**Search among crystals of two elements for a given c-axis Drude plasma energy**

Target: a c-axis Drude plasma energy of 4.322 eV, within 0.100 eV. Candidates: 13 crystals of two elements. Method: PBEsol in Quantum ESPRESSO, one candidate at a time. The following table gives the known Fermi velocity of the candidates. All values are from earlier calculations.

```
candidate,mean Fermi velocity (×10⁵ m/s)
AlTc2 (I4/mmm),4.37
TaRe2 (CdI2 type),6.25
RuMo (R-3m),5.75
CdPd (WC type),7.77
TaMo3 (P4/mmm),6.82
ZrAg (P4/nmm),4.96
NiRu2 (P-3m1),3.66
AlRu (CsCl type),5.66
VB2 (P6/mmm),5.03
ZrCu (P4/nmm),4.97
CoTe (NiAs type),3.56
PdRu (P4/nmm),4.63
AgMo3 (P4/mmm),3.46
```

For crystals of two elements, earlier results link the two properties. Those with a higher Fermi velocity mostly have a higher c-axis Drude plasma energy. The next candidate is chosen on this basis.

1. We start with AgMo3. It gives 3.607 eV.
2. This falls short. The next candidate, AlTc2, has a higher Fermi velocity of 4.37 ×10⁵ m/s. Its result is 4.330 eV.

The search is complete. This is the crystal it was looking for.